At what thickness of a film with (110) faces does the ionisation energy of AlSb (zinc blende) reach 4.923 eV, to within 0.004 eV? We answer this with calculations using PBE in CP2K 2026.2. We are restricted to the settings 4.4, 8.8, 13.2 and 17.6 Å, and no other runs can be performed.

We begin at 13.2 Å and obtain 4.933 eV. We are above the target and do not yet know the direction to move in, so we calculate at 8.8 Å as well and get 4.965 eV. That moved away from the target, so the next run is at 17.6 Å, on the opposite side, and yields 4.924 eV. The result lies within the tolerance, and the search for 4.923 eV is complete after three runs.